# Which of the crystals that contain antimony has the wanted band gap

Which of 11 crystals that contain antimony has a band gap of 2.893 eV, within 0.070 eV? We calculate the band gap one candidate at a time with PBEsol+D3 in SIESTA. A relaxation with r2SCAN provides the crystal structures used here. We start from the known mean atomic mass of all candidates:

```json
[
  {"candidate": "KSbO3 (R-3)", "mean atomic mass (u)": 41.8},
  {"candidate": "Al2GaSb2P (Cm)", "mean atomic mass (u)": 66.4},
  {"candidate": "Al2GaSbAsP (P1)", "mean atomic mass (u)": 58.6},
  {"candidate": "RbSn2Sb3O12 (R-3)", "mean atomic mass (u)": 48.9},
  {"candidate": "GaIn2Sb3 (P3m1)", "mean atomic mass (u)": 110.8},
  {"candidate": "Ga5InSb6 (P3m1)", "mean atomic mass (u)": 99.5},
  {"candidate": "GaAlSb2 (P3m1)", "mean atomic mass (u)": 85.1},
  {"candidate": "Sr3Si2Sb4 (C2/c)", "mean atomic mass (u)": 89.6},
  {"candidate": "In5SbP2N2 (R3m)", "mean atomic mass (u)": 78.6},
  {"candidate": "GaIn4Sb3As2 (Cm)", "mean atomic mass (u)": 104.4},
  {"candidate": "Al2In3Sb5 (I-4m2)", "mean atomic mass (u)": 100.7}
]
```

Earlier results on crystals that contain antimony guide the search. In that group, crystals whose mean atomic mass is higher mostly have a smaller band gap.

First we compute Al2GaSb2P and find a band gap of 0.759 eV. Since the value is too low, we choose KSbO3, with a lower mean atomic mass of 41.8 u, and obtain 2.897 eV. KSbO3 meets the target with 2.897 eV, after two runs.